Using PBEsol in VASP, we calculate the minimum direct gap of 11 crystals of space group P4/mmm one by one until one reaches 1.105 eV, within 0.070 eV.

Earlier calculations give the formation energy for every candidate, as listed below.

```
candidate  formation energy (eV/atom)
Ba2GeSnO6                     -2.2636
Ca2HfSnO6                     -2.7807
LaLuSc2O6                     -3.2269
Ba2TaInO6                     -2.7114
Ca2HfPbO6                     -2.4426
K2PdBr4                       -1.2855
HfTiSn2O6                     -2.4076
YbNb2O6                       -3.0404
SrZr2SnO6                     -2.8895
Ca2HfGeO6                     -2.8307
CsMg4As2P                     -0.6557
```

For crystals of space group P4/mmm, previous results suggest a simple guide: where the formation energy is higher, the minimum direct gap is mostly smaller. The candidates are picked with this in mind. The search starts with YbNb2O6, which gives 1.965 eV. The value is too high. A higher formation energy should help, so Ba2GeSnO6 (-2.2636 eV/atom) is next. Its result is 0.537 eV. The last two points, on a straight line, reach the target at a formation energy near -2.5726 eV/atom. The nearest candidate still untried is Ca2HfPbO6 (-2.4426 eV/atom), which gives 1.625 eV. A linear estimate through the last two results gives a formation energy of about -2.3570 eV/atom. Next is HfTiSn2O6, with -2.4076 eV/atom, the closest among the remaining candidates. The result is 1.088 eV. With this result the search is complete, and this is the crystal that was looked for.